## Searching films with (010) faces that contain nitrogen for a given ionisation energy

This brief searches 9 films with (010) faces that contain nitrogen for one whose ionisation energy is 4.89 eV, to within 0.10 eV. Each candidate is calculated in turn with optB88-vdW, using CP2K. These calculations start from structures that had already been relaxed with PBEsol.

For each candidate, the band gap is already available from earlier calculations.

```
candidate        crystal structure                     film  band gap (eV)
KCSN(010)                        –   13 Å, S at the surface          4.104
K4TeC4S3N4(010)                  –  13 Å, Te at the surface          3.554
AlBN2(010)                      Cm                    6.8 Å          1.871
Y4InN5(010)                   Immm                    4.8 Å          1.251
K4C4S3N4O(010)                   –   13 Å, O at the surface          4.185
K4SeC4S3N4(010)                  –  13 Å, Se at the surface          3.976
YSc3InN5(010)                 Imm2                    6.9 Å          0.756
Y2Sc3N5(010)                  Immm                    9.3 Å          0.176
Sc2AlIn2N5(010)               Imm2                    4.5 Å          0.989
```

Earlier results for films with (010) faces that contain nitrogen show that those with a larger band gap mostly have a higher ionisation energy. This guides the choice of candidates.

The first candidate is K4SeC4S3N4(010), and its ionisation energy comes out as 6.03 eV.

This is too high, so a crystal with a smaller band gap is tried next: AlBN2(010), whose band gap is 1.871 eV. It gives 4.84 eV.

This crystal meets the target within the tolerance, which ends the search after two runs.